We screen 14 crystals that contain tin for a formation energy of -0.6774 eV/atom, within 0.0200 eV/atom, calculating one candidate after another with PBE+D3(BJ) in the unnamed code. From earlier calculations, the candidates have the following mean nearest-neighbour distances.

\begin{tabular}{lrr}
\hline
candidate & structure & mean nearest-neighbour distance (Å) \\
\hline
VSnSe4 & P3m1 & 2.610 \\
SnSO & P4/nmm & 2.395 \\
TaMo2SnSe6S2 & P-6m2 & 2.575 \\
Sn2SeS3 & Pm & 2.608 \\
SnSe2 & CdI2 type & 2.730 \\
TiSnSe2S2 & Pm & 2.507 \\
Sn2TeS3 & P2\_1/m & 2.616 \\
SnTeICl & Cm & 2.855 \\
MgSnO2 & Imma & 2.058 \\
TiSnSe4 & P2/m & 2.595 \\
TaSnTe2S2 & P-6m2 & 2.883 \\
TiSn2Se2S4 & P3m1 & 2.559 \\
ZrTiSnSe6 & Cm & 2.612 \\
Zr2TaSnSe3S5 & P3m1 & 2.588 \\
\hline
\end{tabular}

In crystals that contain tin, earlier results link a larger mean nearest-neighbour distance mostly to a higher formation energy. This trend guides which candidate comes next.

TiSn2Se2S4 comes first and gives -0.7276 eV/atom.

Since the value falls short of the target, TiSnSe4 follows, with a larger mean nearest-neighbour distance (2.595 Å) and a result of -0.6804 eV/atom.

The result meets the target of -0.6774 eV/atom within tolerance, and the search ends with this crystal after two runs.